Which of 10 sulfur-doped crystals has a change in volume per atom of 1.943 %, within 0.300 %? The change in volume per atom is calculated with r2SCAN in the unnamed plane-wave code, one candidate at a time. Previous calculations have established the distance to the site's neighbours of all the candidates, which are summarised in the table below.

```json
[
  {"candidate": "GaAgO2", "crystal structure": "Pna2_1", "defect": "S-doped, cell of 32 atoms", "mean distance to neighbours (Å)": 2.2565},
  {"candidate": "LiLa2FeO6", "crystal structure": "R-3", "defect": "S-doped, cell of 40 atoms", "mean distance to neighbours (Å)": 2.1884},
  {"candidate": "Ag3BiTe4", "crystal structure": "C2/m", "defect": "S-doped, cell of 24 atoms", "mean distance to neighbours (Å)": 2.8515},
  {"candidate": "Zn5CdTe6", "crystal structure": "Cm", "defect": "S-doped, cell of 24 atoms", "mean distance to neighbours (Å)": 2.4251},
  {"candidate": "SrTiO3", "crystal structure": "I4/mcm", "defect": "S-doped, cell of 40 atoms", "mean distance to neighbours (Å)": 2.2959},
  {"candidate": "In3As2P", "crystal structure": "Pmm2", "defect": "S-doped, cell of 24 atoms", "mean distance to neighbours (Å)": 2.6608},
  {"candidate": "NbO", "crystal structure": "Pm-3m", "defect": "S-doped, cell of 24 atoms", "mean distance to neighbours (Å)": 2.3145},
  {"candidate": "Hf2Ti3N5", "crystal structure": "I4/mmm", "defect": "S-doped, cell of 50 atoms", "mean distance to neighbours (Å)": 2.4059},
  {"candidate": "AuO", "crystal structure": "P2_1/c", "defect": "S-doped, cell of 32 atoms", "mean distance to neighbours (Å)": 2.2615},
  {"candidate": "GaSb", "crystal structure": "zinc blende", "defect": "S-doped, cell of 32 atoms", "mean distance to neighbours (Å)": 2.5279}
]
```

In sulfur-doped crystals, as earlier calculations show, a larger distance to the site's neighbours mostly coincides with a smaller change in volume per atom. The search takes this tendency as its guide.

Beginning with S-doped Ag3BiTe4, the change in volume per atom is found to be −2.481 %. The result falls short of the target, and the search turns to a smaller distance to the site's neighbours. The choice is S-doped GaSb, at 2.5279 Å, which yields −0.472 %. Too low, then. Moving to a smaller distance to the site's neighbours leads to S-doped NbO (2.3145 Å), for which the calculation returns 4.117 %. The target should lie near a distance to the site's neighbours of 2.4156 Å, by a straight line through the last two results. S-doped Zn5CdTe6 has 2.4251 Å, the nearest value left. The calculation gives −2.854 %. Since the value is too low, the next candidate should have a smaller distance to the site's neighbours. S-doped Hf2Ti3N5, with 2.4059 Å, gives 2.149 %. The result identifies this crystal as the one sought, which concludes the search.